### GaAlN2 (P3m1): search over strain along [0001] under uniaxial stress for a target minimum direct gap

The question was at which strain along [0001] under uniaxial stress the minimum direct gap of GaAlN2 (P3m1) came to 4.008 eV, within 0.020 eV. This was answered by G0W0@PBE calculations in VASP. The crystal structures had been relaxed with PBEsol before these calculations. The runs were limited to 0, +1, +2 and +3 %. No other settings were possible.

Started at 0 %. Result: 4.298 eV.

The result of the first run, made at an end of the range of settings, was too high. That left only the settings on one side. +2 % was tried next and gave 4.081 eV.

The last two results, joined by a straight line, put the target near +2.7 %. The next run was at +3 %, the closest available, and gave 3.959 eV.

Between the neighbouring settings +2 % and +3 % the result crossed the target, 4.008 eV, but neither run landed within the tolerance. Best result: +3 %, giving 3.959 eV. A straight-line estimate placed the target near +2.6 %.